This search looks for the strain along [0001] under uniaxial stress that gives Al2AsP (R3m) a mean nearest-neighbour distance of 2.3856 Å, within 0.0007 Å. Each run is a calculation with LDA in VASP 6.6.1. The calculations could be run only at -0.5, 0, +0.5 and +1 %.

The first run, at 0 %, gives 2.3797 Å. The value stands too low at this point. Because stretching a crystal usually moves its atoms apart, the right move is clear. The search goes to +0.5 %. There it finds 2.3834 Å. Drawing a straight line through the last two results points to about +0.80 %. The closest setting we can use is +1 %. It gives 2.3870 Å. No setting hits the target. The results for +0.5 % and +1 %, two neighbouring settings, bracket 2.3856 Å. Both miss by more than the tolerance. The nearest is +1 %, which gives 2.3870 Å. Drawing a straight line between the two results puts the target at roughly +0.81 %.